We have 14 crystals that contain carbon and want one whose longitudinal speed of sound is 5.4 km/s, give or take 0.2 km/s. The longitudinal speed of sound is calculated with PET-OMAD-S in UPET 0.3.1, one candidate at a time.

Here is the mean atomic mass of each candidate, which we already know:

| candidate | structure | mean atomic mass (u) |
|---|---|---|
| TaVC2 | P-6m2 | 63.98 |
| Ta6AlSnC4 | P-6m2 | 106.62 |
| NbAl2C3 | Immm | 30.48 |
| TaNbSi2C4 | P3m1 | 47.26 |
| Zr2Hf5C7 | C2/m | 82.78 |
| Si4SnC5 | I-4m2 | 29.11 |
| SiSnC2 | R3m | 42.70 |
| TiSi2C3 | I-4m2 | 23.34 |
| ZrTi2C3 | I4/mmm | 37.17 |
| Ti3MoSi2C6 | C2 | 30.65 |
| Si7GeC8 | F-43m | 22.83 |
| Nb2SiC | P-6m2 | 56.48 |
| Ta2Nb4C3 | C2/m | 85.51 |
| SiSnC2 | P-4m2 | 42.70 |

Previous calculations on crystals that contain carbon show a pattern: where the mean atomic mass is higher, the longitudinal speed of sound is mostly lower. This steers our choice.

1. Starting with Ti3MoSi2C6, we get a longitudinal speed of sound of 8.0 km/s.
2. Too high. Going to a higher mean atomic mass, we tried TaVC2 (63.98 u) and got 6.9 km/s.
3. The result is above the target, so the next pick has a higher mean atomic mass. That is Ta2Nb4C3, with 85.51 u, and it gives 5.4 km/s.

With that, we have found the crystal we wanted, and no further candidates need checking.